This entry records a search among 11 crystals of four elements for a volume per atom of 19.645 Å³, within 0.400 Å³. I run rev-vdW-DF2 in VASP 6.6.1 for one candidate at a time. The mean atomic mass is already known for every candidate and is listed below.

```
candidate          mean atomic mass (u)
LiSn2SbBr8 (P4mm)                    84
ZnSnPb2O5 (P3m1)                     75
WMoSeS3 (Cm)                         76
CrBiS2Br2 (Pmm2)                     81
Nb2PtSnSe8 (P3m1)                    94
Cr2SbIBr2 (Pmm2)                     85
Mn2TeSeS2 (P2/m)                     63
WMoSe2S2 (Pm)                        84
TiSiSnC (Pmm2)                       52
ScAl3B2N6 (P3m1)                     19
GePbSeC (R3m)                        93
```

Earlier results for crystals of four elements show that those with a higher mean atomic mass mostly have a larger volume per atom. I use this to guide the choice.

I start with Cr2SbIBr2, which gives 26.549 Å³. That is too high, so I take a crystal with a lower mean atomic mass: Mn2TeSeS2, with 63 u. It gives 19.871 Å³. This is the crystal I was looking for.